### Setting the volume per atom of Sc3Ga2N5 (I4/mmm) by adjusting the biaxial strain in the (001) plane

I search for the biaxial strain in the (001) plane at which the volume per atom of Sc3Ga2N5 (I4/mmm) comes to 10.39 Å³, accepting a deviation of 0.03 Å³. Each run is a PET-OMat-S+D3(BJ) calculation in UPET. I can only carry out calculations at -2.4, -1.2, 0, +1.2 and +2.4 % and at no other setting.

The first run, at +2.4 %, gives 11.03 Å³. With the value too high, I use the fact that stretching a crystal usually gives it more volume and pick 0 % next. This gives 10.70 Å³.

A straight line through the last two runs reaches the target at about -2.3 %. The nearest available setting is -2.4 %, which gives 10.37 Å³. This satisfies the tolerance, so no further run is needed.